Among 11 crystals that contain zirconium, one with a Young's modulus of 171.9 GPa is sought. The tolerance is 7.0 GPa. Candidates are calculated one after the other with MACE-MPA-0 in MACE. Earlier calculations give the volume per atom of each candidate. The table lists them.

```
candidate     structure  volume per atom (Å³)
Zr2TiNbO8          C2/m                12.444
Zr2SiPb          Pmn2_1                21.426
ZrSn3Se2S6           Cm                25.150
ZrHfNO              R3m                12.338
ZrHf2CrN4          Pmm2                11.151
Zr3Hf2O10          C2/m                11.217
ZrHfSn2O8         P-4m2                14.439
ZrZn4Sb2P2       P4/mmm                22.313
ZrCr2       cubic Laves                15.357
ZrAlFe4            Pmma                13.573
Sr2ZrHfO6        P2_1/c                14.127
```

Earlier results for crystals that contain zirconium show a trend. Those with a larger volume per atom mostly have a lower Young's modulus. This guides the choice. The rule applies only to crystals that contain zirconium.

1. First candidate: ZrZn4Sb2P2. The calculation gives 66.7 GPa.
2. The result is too low. Next comes ZrCr2, with a smaller volume per atom of 15.357 Å³. Its value is 107.4 GPa.
3. That is too low. The next candidate has a smaller volume per atom. It is ZrHf2CrN4, with a volume per atom of 11.151 Å³. It gives 286.3 GPa.
4. Linear estimate: the target lies at a volume per atom of about 13.841 Å³. Among those left, ZrAlFe4 is closest, with 13.573 Å³. It gives 174.7 GPa.

The target is met by ZrAlFe4, with 174.7 GPa. In all, four runs were made.